Search for the strain along [1-100] under uniaxial stress at which TaWC2 (P3m1) reaches a set density

Using CP2K with PBE, I determine at which strain along [1-100] under uniaxial stress the density of TaWC2 (P3m1) is 12.163 g/cm³, to within 0.006 g/cm³. The protocol allows runs at -3.6, -2.4, -1.2 and 0 % and at no other settings.

I start at 0 %. The result is 12.095 g/cm³.

The last run left the value too low. Given that stretching a crystal usually lowers its density, the next setting should be -1.2 %. With it I get 12.130 g/cm³.

Drawing a straight line through the last two runs puts the target at roughly -2.3 %. I take -2.4 %, the nearest available, and get 12.166 g/cm³.

That meets the target of 12.163 g/cm³ within the tolerance, and the search ends after three runs.

I list the complete sequence of runs below, in the order in which I performed them.

| strain (%) | density (g/cm³) |
|---|---|
| 0 | 12.095 |
| -1.2 | 12.130 |
| -2.4 | 12.166 |